### Picking from crystals of space group R3m the crystal closest to a target formation energy

Question: which of 14 crystals of space group R3m has a formation energy of -2.26 eV/atom, within 0.09 eV/atom? We calculate the formation energy with PBEsol in Quantum ESPRESSO 7.5, one candidate at a time. Earlier calculations give the volume per atom for each candidate, as follows.

| candidate | volume per atom (Å³) |
|---|---|
| ZrHfPb2O6 | 14.36 |
| Si3Ge3Sn2 | 24.41 |
| InB4N5 | 7.50 |
| Li2Cd2PN | 15.38 |
| NaTiIN | 17.80 |
| AlSbP2 | 25.28 |
| Ti2GaN | 12.66 |
| HfSnNO | 15.70 |
| HgPb3Te4 | 41.86 |
| HfTiNO | 10.53 |
| AlBSb2 | 23.28 |
| KSe3Cl | 30.41 |
| Ga2In5SbAs6 | 27.49 |
| Zn3HgPbS5 | 22.72 |

The choice is guided by earlier results for crystals of space group R3m, in which a larger volume per atom mostly meant a higher formation energy. The first crystal calculated is HfSnNO. Result: -1.62 eV/atom. Above target. Next is HfTiNO, with a smaller volume per atom of 10.53 Å³. Result: -2.21 eV/atom. So this is the crystal we were looking for.